# A search over strain along [100] under uniaxial stress for a given volume per atom in Al2SiO5 (P-1)

At what strain along [100] under uniaxial stress does the volume per atom of Al2SiO5 (P-1) come to 9.11 Å³, within 0.01 Å³? Calculations with PET-OMAD-S in UPET 0.3.1 will settle this. It is worth stating the constraint explicitly: the only settings available for runs are -2.4, -1.6, -0.8 and 0 %.

At -0.8 %, the starting point, the result is 9.20 Å³. The value so far is too high. Since stretching a crystal usually gives it more volume, the next setting should lie on the side this indicates, and so we take -1.6 %, which gives 9.15 Å³. From a linear estimate based on the last two runs, the target should lie near -2.24 %. The run at -2.4 %, as close as the settings allow, gives 9.11 Å³. This is within the tolerance, and the search is complete after three runs.

Set out in sequence, the runs just described are as follows.

```
strain (%)  volume per atom (Å³)
-0.8                        9.20
-1.6                        9.15
-2.4                        9.11
```